# Search over pressure for a target density in BaZnSe2 (P3m1)

For BaZnSe2 (P3m1), we vary the pressure until the density matches 4.566 g/cm³ within 0.010 g/cm³. All runs use AM05 in VASP 6.6.1. The available settings are limited to 0, 0.5, 1, 1.5 and 2 GPa.

The first run, at 1.5 GPa, gives 4.714 g/cm³.

So far the result is too high. From physics, pressure raises the density. This points to 1 GPa, and the run gives 4.643 g/cm³.

The last two runs define a straight line that meets the target at about 0.46 GPa. We therefore calculate at 0.5 GPa, the nearest option, which gives 4.566 g/cm³.

This lies within the tolerance of the target, and the search ends here.